The task is to find, among 12 crystals that contain magnesium, one with an effective hole mass of 1.1 mₑ to within 0.1 mₑ. Candidates are calculated one by one with r2SCAN in VASP 6.6.1. The calculations start from structures relaxed beforehand with PBEsol.

The following table gives, for each candidate, the minimum direct gap as found in earlier calculations.

| candidate | structure | minimum direct gap (eV) |
|---|---|---|
| MgZn2Se2S | Cmc2_1 | 2.7 |
| MgZn5O6 | Cm | 1.6 |
| Mg3Te2Se | Imm2 | 2.9 |
| MgCd4O5 | I-4m2 | 0.5 |
| MgInSe2I | P2/m | 1.3 |
| MgCd2Se2S | Cmc2_1 | 2.0 |
| Mg2ZnCdSe4 | P3m1 | 1.9 |
| MgSc2O4 | spinel | 4.5 |
| Mg2Zn4Te3Se3 | P3m1 | 1.2 |
| Ca2MgP2H4O10 | P-1 | 6.5 |
| MgHg2S3 | I-4m2 | 0.9 |
| Mg4Ta2S9 | P-3c1 | 1.4 |

Earlier results for crystals that contain magnesium show that those with a larger minimum direct gap mostly have a larger effective hole mass. This guides the choice of candidate.

For MgZn5O6, the first candidate, the effective hole mass comes out at 0.7 mₑ. The result falls short of the target. The next candidate is therefore Mg3Te2Se, whose minimum direct gap is larger at 2.9 eV, and it yields 0.8 mₑ. With the result below the target, MgSc2O4 follows, having a minimum direct gap of 4.5 eV, which is larger. Its result is 1.2 mₑ. This crystal meets the target within the tolerance and is the one sought, found after three runs.